Sought: the thickness of a film with (110) faces at which MgCdSe2 (I-42d) has an electron affinity of 3.57 eV, within 0.03 eV. Calculations with PBE+D3 in GPAW 26.7.0. Crystal structures relaxed with PBEsol before these calculations. Runs are possible only at 4.2, 8.5, 12.7 and 17 Å.

At 8.5 Å: 3.94 eV. Too high, direction unknown from one run. Second run at 17 Å gives 4.15 eV.

Wrong way. Run at 4.2 Å on the opposite side gives 3.59 eV. That matches 3.57 eV within tolerance, and the search stops here, after three runs.